Among 11 crystals of space group Pnma, we look for one that reaches a minimum direct gap of 9.5 eV, within 0.3 eV, calculating each candidate with HSE06@PBE in GPAW. The crystal structures come from an earlier relaxation with PBE. The following table shows the mean atomic mass, known in advance for every candidate.

| candidate | mean atomic mass (u) |
|---|---|
| BaH2 | 46 |
| CaF2 | 26 |
| BeAl2O4 | 18 |
| KSn3P3 | 70 |
| Bi2Se3 | 131 |
| PbF2 | 82 |
| BiSbSe3 | 114 |
| CsAlBr4 | 80 |
| YAlO3 | 33 |
| BiSI | 123 |
| SrCaGe | 67 |

The choice follows a trend from earlier results for crystals of space group Pnma: those with a higher mean atomic mass mostly have a smaller minimum direct gap. A first calculation for KSn3P3 yields 1.6 eV. Too low, so we pick a crystal with a lower mean atomic mass, namely CaF2 at 26 u. It yields 9.6 eV. The crystal thus fulfils the condition, and the search ends after two runs.